Target: a mean nearest-neighbour distance of 2.281 Å for CoNiSi4 (C2/m), within 0.001 Å. Variable: biaxial strain in the (001) plane. Method: PBEsol in VASP. The set of possible settings is fixed. It consists of -1.5, -0.75, 0, +0.75 and +1.5 %.

Start at 0 %. Result: 2.293 Å. Because stretching a crystal usually moves its atoms apart and the current value is too high, the next setting to try is -0.75 %. This yields 2.288 Å. By a linear estimate the target lies near -1.80 %. The nearest setting available is -1.5 %. Result: 2.281 Å. This lies within the tolerance. The search ends.